An effective electron mass of 0.206 mₑ, within 0.030 mₑ, is the target for a search among 14 crystals that contain magnesium. The calculations use LDA in CP2K, one candidate after another.

From earlier calculations, the candidates have the following values of minimum direct gap:

```
candidate            minimum direct gap (eV)
Mg2C (antifluorite)                     1.94
Mg3ZnS4 (R-3m)                          1.82
Mg4PbTe4Se (R3m)                        1.54
MgHgS2 (P3m1)                           0.60
Mg2ZnO3 (I4/mmm)                        3.44
MgZn2CdO4 (Amm2)                        0.62
MgZn2CdO4 (P3m1)                        0.51
MgSnO3 (R-3)                            3.00
MgCdTe2 (R3m)                           1.26
Mg2ZnCdO4 (P3m1)                        0.84
LaYMgO4 (I4mm)                          2.73
MgCN2 (R-3m)                            4.50
MgTiO3 (C2/m)                           3.93
Mg2ZnCl6 (C2/m)                         4.55
```

Among crystals that contain magnesium, a larger minimum direct gap has mostly gone with a larger effective electron mass in earlier results, and the search uses this as a guide.

1. First comes Mg3ZnS4. Its effective electron mass is 0.301 mₑ.
2. This is too high, so the next candidate has a smaller minimum direct gap: Mg4PbTe4Se, at 1.54 eV. It gives 0.651 mₑ.
3. The rule of thumb fails for Mg4PbTe4Se, whose result moved away from the target. The minimum direct gap does not settle the matter alone. To lower the result, a crystal with a smaller minimum direct gap is taken: MgZn2CdO4 (P3m1) (0.51 eV). Its result is 0.154 mₑ.
4. The last two results, joined by a straight line, call for a minimum direct gap near 0.62 eV. Among those left, MgZn2CdO4 (Amm2) (0.62 eV) is closest. It gives 0.163 mₑ.
5. Since the value lies below the target, Mg2ZnCdO4 is chosen next for its larger minimum direct gap of 0.84 eV. It yields 0.214 mₑ.

This crystal meets the target of 0.206 mₑ within the tolerance and is the one that was looked for.